The task was to set the strain along [0001] under uniaxial stress so that In2SeS (R3m) had a minimum direct gap of 0.54 eV, within 0.01 eV. Calculations with PBE+D3(BJ) in VASP answered it. We could run the calculations at -1.5, -0.75, 0, +0.75 and +1.5 % and at no other settings.

A first run at 0 % came out at 0.48 eV.

The result fell short. We needed a second point, so we ran at +1.5 %. The value was 0.59 eV.

The linear estimate from the last two runs was about +0.82 %. The nearest setting we could use was +0.75 %. There the value was 0.54 eV.

The target was 0.54 eV, and this result fell within the tolerance. The search ended.

The table shows each run in turn, from the first to the last.

| strain (%) | minimum direct gap (eV) |
|---|---|
| 0 | 0.48 |
| 1.5 | 0.59 |
| 0.75 | 0.54 |